# Candidate search for a specified substitution energy among nitrogen-doped crystals

Calculations with r2SCAN in VASP were run on one candidate at a time to find which of 8 nitrogen-doped crystals had a substitution energy of 5.065 eV, within 0.300 eV.

Earlier calculations had already given change in volume per atom for every candidate. These values are listed below.

| candidate | crystal structure | defect | change in volume (%) |
|---|---|---|---|
| HfO2 | P2_1/c | N-doped, cell of 24 atoms | 1.0 |
| TiTaC2 | R-3m | N-doped, cell of 28 atoms | -0.3 |
| Sr2TiRuO6 | P4/mmm | N-doped, cell of 40 atoms | 0.1 |
| NaTlO2 | R-3m | N-doped, cell of 28 atoms | 0.7 |
| Nb2InC | P6_3/mmc | N-doped, cell of 32 atoms | -0.4 |
| TiH2 | fluorite | N-doped, cell of 24 atoms | 3.8 |
| MoSiC2 | P6_3mc | N-doped, cell of 32 atoms | -0.6 |
| LiC | Immm | N-doped, cell of 32 atoms | -1.5 |

Earlier results for nitrogen-doped crystals showed that those with a larger change in volume per atom mostly had a higher substitution energy. This guided the choice of candidates.

The search began with N-doped Sr2TiRuO6, whose substitution energy came out as 2.215 eV.

The value was too low. The search moved to a larger change in volume per atom with N-doped HfO2 (1.0 %), which gave 5.634 eV.

The last two results, joined by a straight line, suggested a change in volume per atom of about 0.9 %. The next run was therefore for N-doped NaTlO2, at 0.7 %, and gave 4.694 eV.

Outcome of the search: no match. Following the results and the rule used to choose candidates, the change in volume per atom of the wanted crystal was expected to lie between 0.7 % and 1.0 %. No untried candidate was in that window. The closest value, 4.694 eV, came from N-doped NaTlO2.